This search uses r2SCAN in VASP to find out at which biaxial strain in its plane the band gap of GeSnSe4 (single layer) comes to 0.574 eV, within 0.008 eV. Structure relaxation was done separately, with PBE, ahead of the calculations reported here. The available settings are limited to 0, +0.8, +1.6 and +3.2 %.

At 0 %, the first result is 0.486 eV. Run one used an extreme setting, and its value was too low. That leaves settings on one side only, and +0.8 % comes next, giving 0.522 eV. The last two runs, joined by a straight line, suggest about +1.96 %. At +1.6 %, the nearest setting on offer, the result is 0.556 eV. Still not far enough, although the direction was right. At +3.2 %, the result is 0.597 eV. The search ends without a match. The target of 0.574 eV falls between the results for the neighbouring settings +1.6 % and +3.2 %, and both miss the tolerance. +1.6 % comes closest with 0.556 eV. Interpolating linearly puts the target at roughly +2.30 %.

For reference, the runs described so far are collected below in the order in which they were made.

```
strain (%)  band gap (eV)
0                   0.486
0.8                 0.522
1.6                 0.556
3.2                 0.597
```